We look for a crystal among 10 crystals of the CdI2 type whose density of states near the Fermi level is 1.5 states/eV per atom, to within 0.1 states/eV per atom. Each candidate is calculated in turn with WC, using SIESTA 5.4.2.

The following table lists the volume per atom of each candidate, taken from earlier calculations.

| candidate | volume per atom (Å³) |
|---|---|
| SrSi2 | 23.093 |
| BaGe2 | 27.596 |
| LiSi2 | 18.284 |
| Ga2Cu | 14.896 |
| Al2Ga | 16.622 |
| CaSi2 | 21.064 |
| BaSi2 | 24.931 |
| MgSi2 | 19.383 |
| MnCo2 | 10.070 |
| Mo2C | 12.367 |

The choice of candidates is guided by earlier results for crystals of the CdI2 type, in which a larger volume per atom mostly came with a lower density of states near the Fermi level.

The search begins with Ga2Cu. Its calculated density of states near the Fermi level is 0.3 states/eV per atom. That is below the target, so we choose MnCo2, whose volume per atom of 10.070 Å³ is smaller. It gives 1.5 states/eV per atom. It matches the target of 1.5 states/eV per atom within the tolerance, and the search stops after two runs.